At which biaxial strain in the (0001) plane does SiGe (R3m) have a volume per atom of 21.941 Å³? Tolerance 0.040 Å³. Runs use PET-MAD-S 1.6 in UPET 0.3.1. The available settings are 0, +0.8, +1.6 and +2.4 %. Nothing in between can be run.

Run 1, at 0 %, gives 21.396 Å³. Value too low at this point. Stretching a crystal usually gives it more volume, so we try +0.8 % next. The run gives 21.655 Å³.

A line through the last two points hits the target near +1.68 %. Closest option is +1.6 %. Got 21.919 Å³. This meets the target of 21.941 Å³. Done after three runs.